Using PBEsol in VASP 6.6.1, we calculate the density of states near the Fermi level of 11 crystals of space group P4mm that contain tin one by one until a value of 0.702 states/eV per atom, within 0.030 states/eV per atom, is found. The following table gives the volume per atom for each candidate. All values come from earlier calculations.

```
candidate   volume per atom (Å³)
Mn3Rh3Sn2                  14.61
LiSnS3                     23.66
Ti2Ga2GeSn                 17.59
Mn3Fe3Sn2                  13.31
Cu4SnAs                    14.66
Mn3Ni3Sn2                  13.24
Mn3Ru3Sn2                  14.41
ZnIrRuSn                   14.87
AlCoRuSn                   13.90
CoCu2Sn                    13.44
Mn3GaCo3Sn                 12.32
```

Earlier results for crystals of space group P4mm that contain tin show that those with a larger volume per atom mostly have a lower density of states near the Fermi level. We use this to guide the choice among the candidates. We begin with CoCu2Sn, whose density of states near the Fermi level comes out at 0.609 states/eV per atom. This is too low, so the next candidate should have a smaller volume per atom. We take Mn3Ni3Sn2, with a volume per atom of 13.24 Å³, and obtain 0.688 states/eV per atom. Since the result falls within the tolerance, the search ends with this crystal.